Among 12 crystals that contain vanadium, I look for a maximum zone-centre phonon frequency without LO shift of 301.4 cm⁻¹ within 20.0 cm⁻¹. Each candidate is calculated in turn with PET-OMat-S in UPET.

For each candidate, earlier calculations provide the bulk modulus, which I list below.

```
candidate           bulk modulus (GPa)
ZrTiVN3 (P3m1)                     245
Ti2V2Si3Ge (Pm)                    149
HfV2Si (Heusler)                   143
Ti3VWC5 (R3m)                      269
VWO4 (P2_1/c)                      205
V2FeRu (P4/mmm)                    216
VCrAs2 (P-3m1)                      75
TaVGe2 (R-3m)                      140
VMo4Si2Ge (I4/mcm)                 219
HfV2 (cubic Laves)                 114
VGaC2 (P6_3mc)                     154
Nb5V2 (C2/m)                       169
```

Earlier results for crystals that contain vanadium show that those with a higher bulk modulus mostly have a higher maximum zone-centre phonon frequency without LO shift. I use this trend to guide the choice of the next candidate.

1. A first calculation for VMo4Si2Ge yields 401.8 cm⁻¹.
2. With the result above the target, I move to VWO4, whose bulk modulus of 205 GPa is lower. The calculation gives 898.8 cm⁻¹.
3. The result for VWO4 moved away from the target, against the rule of thumb, so the bulk modulus is not all that matters. Since the value is too high, the next candidate should have a lower bulk modulus. I take VCrAs2 (75 GPa), which yields 280.2 cm⁻¹.
4. Since the value is too low, the next candidate should have a higher bulk modulus. I take TaVGe2 (140 GPa), which yields 269.6 cm⁻¹.
5. Against expectation, TaVGe2 moves the result away from the target. The bulk modulus clearly does not tell the whole story. With the result below the target, I move to Ti2V2Si3Ge, whose bulk modulus of 149 GPa is higher. The calculation gives 463.1 cm⁻¹.
6. Since the value is too high, the next candidate should have a lower bulk modulus. I take HfV2Si (143 GPa), which yields 295.2 cm⁻¹.

I therefore take this crystal as the one I was looking for, since its result meets the target within the tolerance. In total I made six runs.